Which of 11 crystals of space group Pm has an effective hole mass of 0.984 mₑ, within 0.060 mₑ? To answer this, the effective hole mass is computed for each candidate in turn, with rVV10 in the unnamed code.

The table below lists the minimum direct gap of each candidate as obtained in earlier calculations.

| candidate | minimum direct gap (eV) |
|---|---|
| GeSnTeSe | 0.432 |
| Mo4Se7S | 1.075 |
| SnPb5O6 | 1.598 |
| WMo3Se12 | 0.330 |
| Y2Bi2Te3S3 | 0.577 |
| WMo3O12 | 2.327 |
| Mo2SeS3 | 1.438 |
| Mo4Te7Se | 0.781 |
| Ge4TeSe2S | 0.735 |
| Pb4Te2SeS | 0.576 |
| WMo3S12 | 0.980 |

Earlier results for crystals of space group Pm show that a larger minimum direct gap mostly goes with a larger effective hole mass. This tendency guided the choice of candidates.

The first candidate is Pb4Te2SeS, with a calculated effective hole mass of 0.167 mₑ.

The value falls short of the target. The next candidate therefore has a larger minimum direct gap: SnPb5O6, at 1.598 eV, which gives 1.758 mₑ.

A linear estimate from the last two results places the target near a minimum direct gap of 1.101 eV. The closest remaining candidate is Mo4Se7S (1.075 eV), which gives 0.965 mₑ.

Mo4Se7S yields 0.965 mₑ, which satisfies the target of 0.984 mₑ, and the search ends after three runs.